## Finding the pressure that sets the lattice parameter b of Zn2Ge2AsP3 (C2)

The question is at which pressure the lattice parameter b of Zn2Ge2AsP3 (C2) reaches 5.47 Å, within 0.01 Å. Calculations with PBE in Quantum ESPRESSO answer it. Runs are available only at 0, 1.5, 3, 4.5 and 6 GPa.

The first run, at 6 GPa, gives 5.41 Å. So far the result is too low. Because pressure usually shortens the lattice parameters, the search moved to 3 GPa. That run gave 5.47 Å. The target of 5.47 Å is reached within the tolerance. The search ends here after two runs.